This search looks for the strain along [100] under uniaxial stress that brings the volume per atom of FeNi6Pt (P4/mmm) to 11.13 Å³, within 0.01 Å³, using PBEsol in VASP 6.6.1. Calculations are available at 0, +1, +2 and +3 % and at no other settings.

Starting at +1 %: 11.16 Å³. Stretching a crystal usually gives it more volume. With the current value too high, that points to 0 %, which gives 11.13 Å³. Target reached within the tolerance after two runs, so no further runs are needed.